I looked for the thickness of a film with (100) faces that brings the minimum direct gap of MgSiO3 (C2/m) to 3.09 eV, within 0.02 eV, using PBE in CP2K 2026.2 and trying one setting after another. The crystal structures themselves had been relaxed beforehand with PBEsol. The settings open to us are 5.2, 10.3, 15.5 and 20.7 Å, and no other values can be run.

I started at 20.7 Å and got 3.20 eV. Because the run at the end of the range already gave too high a value, the remaining candidates all lay on one side of it. Of those, 10.3 Å was next, and it gave 3.09 eV. Since this lies within the tolerance, the search was complete after two runs.